### Tuning the mean nearest-neighbour distance of HgCdSe2 (P3m1) by pressure

The workflow varies the pressure for HgCdSe2 (P3m1). It stops when the calculated mean nearest-neighbour distance is within 0.01 Å of 2.62 Å. All runs use PBE in GPAW 26.7.0. Runs are possible only at the following settings: 0, 1, 2, 3 and 4 GPa.

The first run is at 2 GPa. It gives 2.65 Å.

The current value is too high. It is known that pressure usually brings the atoms closer together. The search therefore moves to 3 GPa, which gives 2.64 Å.

The linear estimate through the two latest points is 5.0 GPa. Rounded to an available setting, this is 4 GPa. The calculation there gives 2.62 Å.

The result is close enough to the target. The search finishes after three runs.